The question is at which biaxial strain in the (0001) plane the volume per atom of PdSb (NiAs type) reaches 20.770 Å³, within 0.030 Å³. We answer it with PBEsol calculations in the unnamed plane-wave code. Any run has to use one of 0, +1, +2 and +3 %. Settings in between are not available.

Run one, at 0 %: 20.162 Å³. The current value is too low, and stretching a crystal usually gives it more volume. So the next run uses +2 %. The result is 20.562 Å³.

A linear estimate through the last two runs points to about +3.0 %. We run the nearest setting, +3 %, and obtain 20.787 Å³. That lands within the tolerance around the target 20.770 Å³, and we stop.